Finding the pressure at which LiInO2 (P4/mmm) reaches the wanted lattice parameter c

We look for the pressure at which LiInO2 (P4/mmm) has a lattice parameter c of 2.87 Å, within 0.01 Å. All runs use rev-vdW-DF2 in Quantum ESPRESSO. Calculations can be run at 0, 5, 10, 15 and 20 GPa and at no other settings.

The first run, at 0 GPa, gives 2.91 Å. The value so far is too high. Since pressure usually shortens the lattice parameters, the next run used 10 GPa, which gave 2.84 Å. A straight line through the last two runs reaches the target at about 5.7 GPa. The nearest available setting, 5 GPa, gives 2.87 Å. The result meets the target of 2.87 Å within tolerance, and the search is complete.